The aim here is to find the strain along [110] under uniaxial stress that gives BeO (P4_2/mnm) a minimum optical phonon frequency of 188.6 cm⁻¹ within 0.4 cm⁻¹. All calculations were done with HSE06 in the unnamed code. Only -2, -1, 0, +1 and +2 % can be used as settings.

The first run, at 0 %, gives 193.1 cm⁻¹. Because the result is too high and a single point gives no direction, the next run was at -2 %. It yields 188.8 cm⁻¹. This is within the tolerance of the target, so I stopped the search here.